At which thickness of a film with (010) faces does the ionisation energy of Al2GaInSbAs3 (Cm) reach 5.010 eV, within 0.010 eV? We answer this with calculations using PBEsol in the unnamed plane-wave code. Runs are available at 4.2, 6.2, 8.3 and 10.4 Å and at no other settings.

A first calculation at 4.2 Å yields 5.291 eV. The value from the first run, made at the end of the range, is too high. The remaining settings all lie on one side, so 8.3 Å comes next. It yields 5.048 eV. The last step went the right way but not far enough, so we go further, to 10.4 Å. This gives 5.011 eV. That result is close enough to 5.010 eV, and we can stop.